Matching a wanted band gap among films that contain boron

Which of 10 films that contain boron has a band gap of 1.271 eV, to within 0.050 eV? We calculate the band gap with PBEsol in VASP, one candidate at a time. Below is the mean nearest-neighbour distance of each candidate, taken from earlier calculations.

\begin{tabular}{lrrr}
\hline
candidate & crystal structure & film & mean nearest-neighbour distance (Å) \\
\hline
LaNiBN(100) & P4/nmm & 5.6 Å & 1.825 \\
Al2InB3N6(11-20) & – & 9 Å, In at the surface & 1.615 \\
InB2P3(10-10) & – & 8 Å, In at the surface & 2.063 \\
NbSi2B(11-20) & R3m & 6.2 Å & 2.110 \\
ScBN2(11-20) & P3m1 & 6.1 Å & 1.615 \\
BN(10-10) & wurtzite & 8.8 Å & 1.497 \\
GaB2N3(100) & Imm2 & 4.1 Å & 1.553 \\
WB2(10-10) & P6\_3/mmc & 5.0 Å & 1.819 \\
CoNi3B2(110) & Fmm2 & 3.6 Å & 1.938 \\
AlBAsN(11-20) & R3m & 9.8 Å & 1.739 \\
\hline
\end{tabular}

For films that contain boron, earlier results suggest that mean nearest-neighbour distance and band gap mostly move in opposite directions. A candidate with a larger mean nearest-neighbour distance is therefore likely to have a smaller band gap, and we choose accordingly.

We begin with NbSi2B(11-20), for which the calculation gives 0.000 eV. This is too low, so we turn to a crystal with a smaller mean nearest-neighbour distance: LaNiBN(100), whose mean nearest-neighbour distance is 1.825 Å. It gives 0.000 eV. The value lies below the target. Moving to a smaller mean nearest-neighbour distance, we calculate GaB2N3(100), whose mean nearest-neighbour distance is 1.553 Å, and get 0.952 eV. The result is below the target. We therefore try BN(10-10), with a smaller mean nearest-neighbour distance of 1.497 Å, and obtain 3.687 eV. After four runs, the search ends without a match. Taken together, the results so far and the rule that guided the search place the wanted crystal at a mean nearest-neighbour distance between 1.497 Å and 1.553 Å, yet none of the untried candidates falls in that range. The closest result was that of GaB2N3(100), at 0.952 eV.